What biaxial strain in the (001) plane gives Si3SnO8 (Pmmm) the strain normal to the plane we are after

At what biaxial strain in the (001) plane does the strain normal to the plane of Si3SnO8 (Pmmm) reach -0.257 %, to within 0.050 %? Calculations with PBEsol in VASP answer the question. Any answer has to come from a short list, since runs are available at -2, -1, +1 and +2 % and nowhere in between.

A first calculation at -2 % comes out at 0.535 %. Because a crystal that is stretched in a plane usually gets thinner across it, a value that is too high points towards +1 %. Running that setting yields -0.248 %. The result is within the tolerance, so the search finishes after two runs.